On the thickness of a film with (010) faces required for a chosen surface energy in ZrTiN (Cmmm)

The task is to determine the thickness of a film with (010) faces that brings the surface energy of ZrTiN (Cmmm) to 2.434 J/m² ± 0.003 J/m², by calculations with PBE in GPAW. Calculations are available only at 3.8, 7.7, 11.5 and 15.4 Å.

Run one is made at 3.8 Å and gives 2.316 J/m². A value too low at the extreme setting leaves settings on one side only. Of these, 7.7 Å comes next. Its result is 2.406 J/m². The direction was right and the step too short. At 11.5 Å, further on, the value is 2.429 J/m². The target has not yet been reached in this direction, so 15.4 Å, further along, is tried next and gives 2.436 J/m². This meets the tolerance. The search is complete.